### A search of crystals with the rock-salt structure that contain selenium for a given bulk modulus

Among 13 crystals with the rock-salt structure that contain selenium, one is to be found whose bulk modulus equals 147.78 GPa within a tolerance of 2.00 GPa. The candidates are calculated one after another, with r2SCAN in VASP.

The volume per atom of each candidate is known from earlier calculations and is listed in the table below.

| candidate | volume per atom (Å³) |
|---|---|
| PtSe | 18.1 |
| EuSe | 28.4 |
| YSe | 23.9 |
| NdSe | 27.2 |
| InSe | 25.2 |
| CdSe | 23.1 |
| BaSe | 37.1 |
| SnSe | 27.2 |
| HgSe | 23.8 |
| ThSe | 26.2 |
| GaSe | 20.4 |
| BeSe | 14.9 |
| CaSe | 26.2 |

Among crystals with the rock-salt structure that contain selenium, a larger volume per atom has mostly been found to go with a lower bulk modulus. The choice of candidates is guided accordingly.

The search is begun with NdSe, for which 97.70 GPa is obtained.

This is too low, so a crystal with a smaller volume per atom is taken next: PtSe, whose volume per atom is 18.1 Å³. It gives 146.48 GPa.

This crystal meets the target within the tolerance, and no further candidates are examined after two runs.